Matching a target maximum zone-centre phonon frequency without LO shift within crystals with the zinc-blende structure

I look for a maximum zone-centre phonon frequency without LO shift of 251.77 cm⁻¹, within 20.00 cm⁻¹, among 9 crystals with the zinc-blende structure. Each candidate is calculated separately with revPBE in GPAW.

Earlier calculations give the mean nearest-neighbour distance of each candidate:

| candidate | mean nearest-neighbour distance (Å) |
|---|---|
| GaSb | 2.710 |
| BSb | 2.290 |
| AlSb | 2.709 |
| GeSn | 2.708 |
| GaN | 2.001 |
| InSb | 2.887 |
| GePb | 2.807 |
| GaP | 2.415 |
| GaBi | 2.814 |

I rely on a trend seen in earlier results for crystals with the zinc-blende structure: a larger mean nearest-neighbour distance usually means a lower maximum zone-centre phonon frequency without LO shift.

Starting with AlSb: 301.26 cm⁻¹. The result is above the target, so the next pick has a larger mean nearest-neighbour distance. That is GePb, with 2.807 Å, and it gives 164.47 cm⁻¹. The last two results, joined by a straight line, point to a mean nearest-neighbour distance of about 2.744 Å. I pick GaSb, at 2.710 Å, and get 207.62 cm⁻¹. I found no match. From the results so far and the rule behind the search, the crystal I want should have a mean nearest-neighbour distance between 2.709 Å and 2.710 Å, but none of the untried candidates falls in that range. The closest was GaSb, at 207.62 cm⁻¹.